Goal: find a crystal among 9 crystals that contain titanium with a maximum zone-centre phonon frequency without LO shift of 693.0 cm⁻¹ ± 10.0 cm⁻¹. Each candidate gets its own PET-OMat-S run in UPET 0.3.1.

We already have the volume per atom for all candidates from earlier calculations:

```
candidate  structure  volume per atom (Å³)
TiNb2Al9        C2/m                15.979
TiTaSiC          R3m                13.597
Hf3Ti2Ge3   P6_3/mcm                17.759
TiAl2W3C2       P3m1                13.494
MgTiO3           R3m                12.100
TiPd5          F-43m                16.132
TiTaWC3         I4mm                10.664
TiAl2Co       Pmn2_1                14.069
TiCrSb2        P-3m1                21.284
```

For crystals that contain titanium, previous results show the maximum zone-centre phonon frequency without LO shift is mostly lower where the volume per atom is larger. We use this to pick the next candidate. TiNb2Al9 goes first and comes out at 374.7 cm⁻¹. That's too low, so next is a crystal with a smaller volume per atom: TiTaWC3, at 10.664 Å³. It gives 690.3 cm⁻¹. This result fits, so this crystal is the answer and the search ends.